# Biaxial strain in the (010) plane as a route to a target strain normal to the plane in ZrTiSi2 (Pmn2_1)

Task: find the biaxial strain in the (010) plane that gives ZrTiSi2 (Pmn2_1) a strain normal to the plane of -0.71 %, within 0.20 %. The answer comes from PBE calculations done in the unnamed code. The available settings are -2, -1, +1 and +2 %, and no others can be run.

A first run at -2 % gives 1.81 %. The current result is too high, and a crystal that is stretched in a plane usually gets thinner across it. The search therefore continues with +1 %, which gives -0.82 %. That lies within the tolerance around the target of -0.71 %. The search stops here.